**Finding a given transverse speed of sound among crystals that contain phosphorus**

A transverse speed of sound of 6.1 km/s, within 0.1 km/s, is sought among 9 crystals that contain phosphorus. The transverse speed of sound of each candidate is obtained separately from a PBEsol calculation in VASP.

The mean atomic mass of every candidate is already known and is listed below.

```
candidate      structure  mean atomic mass (u)
In2BP3             I-4m2                    56
B6PN5                 Cm                    14
B5As2P3              R3m                    30
GaInAsP              R3m                    73
Al2GaSbP2             Cm                    51
AuSi2P3             Imm2                    58
Zn6P3I2Br           P31m                    68
Al3In3SbAs3P2       P31m                    69
Al4PN3               R3m                    23
```

Among crystals that contain phosphorus, a higher mean atomic mass has generally gone together with a lower transverse speed of sound in earlier results, which helps to decide which candidate to try. The calculation for Al3In3SbAs3P2, the first candidate, yields a transverse speed of sound of 2.6 km/s. The value is too low, which points to a lower mean atomic mass. The next choice, B5As2P3 at 30 u, yields 6.1 km/s. With this the result falls inside the tolerance, which identifies the crystal that was looked for.